We look for the pressure that brings the lattice parameter a of TiSi (Cmmm) to 3.620 Å, within 0.002 Å, using PBEsol calculations in GPAW. We can compute the crystal only at 0, 2.5, 5 and 7.5 GPa.

The search opens at 5 GPa with a result of 3.603 Å. The value so far is too low. Since pressure usually shortens the lattice parameters, the next run moves to 0 GPa, which gives 3.635 Å. Fitting a straight line to the last two runs, we expect the target at about 2.3 GPa. The run at 2.5 GPa, the nearest setting, returns 3.619 Å. This one is within the tolerance, and the search finishes.